To determine the share of In replaced by Al that gives In4Sb2AsP (Pm) a band gap of 0.256 eV (within 0.080 eV), I performed calculations with PBE+D3 in CP2K. The available data are limited to the settings 0, 62.5, 87.5 and 100 %.

A first calculation at 0 % yields 0.000 eV. I began at one end of the range of settings, and the result there was too low. All remaining candidates lie on the opposite side, so the second run uses 87.5 %. It gives 0.695 eV. A linear estimate from the last two results places the target near 32 %. I therefore ran at 62.5 %, the closest setting available, which gives 0.408 eV. I have to conclude that none of the available settings is within the tolerance. The results for the neighbours 0 % and 62.5 % bracket the target of 0.256 eV. Of these, 62.5 % comes closest, giving 0.408 eV. A straight line through the two results would meet the target at roughly 39 %.